At which pressure does the volume per atom of CsCu2Br3 (Cmcm) reach 24.469 Å³, within 0.200 Å³? Calculations with PBEsol in Quantum ESPRESSO answer this question. Runs are restricted to 0, 1, 2 and 3 GPa, and no intermediate settings can be computed.

The first run, at 0 GPa, gives 28.641 Å³.

So far the value is too high. Since pressure lowers the volume per atom, the next setting lies on the side that corrects this, and 2 GPa gives 25.157 Å³.

At 3 GPa, beyond the last setting in the same direction, the result is 24.497 Å³.

This lies within the tolerance, and the search ends here.